We want to find the biaxial strain in the (0001) plane at which Ba3Ta2CdO9 (P-3m1) has a density of 7.513 g/cm³, give or take 0.010 g/cm³. To get there, we run SevenNet-0 in SevenNet. The runs are limited to -0.75, 0, +0.75 and +1.5 %, with nothing in between.

Starting at 0 %, we get 7.577 g/cm³. The value so far is too high, and we know that stretching a crystal usually lowers its density. That points us to +0.75 %, which gives 7.512 g/cm³. That's within the tolerance of the target, so we can stop here. Interpolated between the runs, the setting for exactly 7.513 g/cm³ would be around +0.738 %.